We look for a bulk modulus of 45 GPa, within 6 GPa, among 10 crystals that contain strontium. Each candidate is calculated in turn with PET-OMat-S in UPET.

The table below collects the volume per atom for every candidate, as found in earlier calculations.

```
candidate           structure  volume per atom (Å³)
BaSrMg4Sb4               P2/m                 32.02
SrAuH3       cubic perovskite                 12.47
SrCaTaAlO6              F-43m                 11.88
BaSrIn4Bi4              P-3m1                 38.63
Sr2VSbO6               P4/mmm                 13.11
Sr3BiP                  P-6m2                 43.38
Sr2ZrTaO6              P4/mmm                 13.99
Sr7CaIn2Bi2              Fmm2                 40.43
SrZnCuGe2               I-4m2                 19.70
Sr2HfCrO6              P4/mmm                 13.01
```

Earlier results for crystals that contain strontium show that those with a larger volume per atom mostly have a lower bulk modulus. This guides the choice of the next candidate.

For Sr2HfCrO6, the first candidate, the result is 157 GPa. The result is too high. We move to a crystal with a larger volume per atom, BaSrIn4Bi4 (38.63 Å³), which gives 29 GPa. A straight line through the last two results puts the target at a volume per atom of about 35.43 Å³. Of the crystals left, BaSrMg4Sb4 comes nearest, at 32.02 Å³, and gives 37 GPa. The result is too low. We move to a crystal with a smaller volume per atom, SrZnCuGe2 (19.70 Å³), which gives 61 GPa. Summary after four runs: the wanted crystal should have a volume per atom somewhere between 19.70 Å³ and 32.02 Å³, going by the results and the rule behind the search. The untried candidates all lie outside this range, so the search ends here. The closest value obtained was 37 GPa, for BaSrMg4Sb4.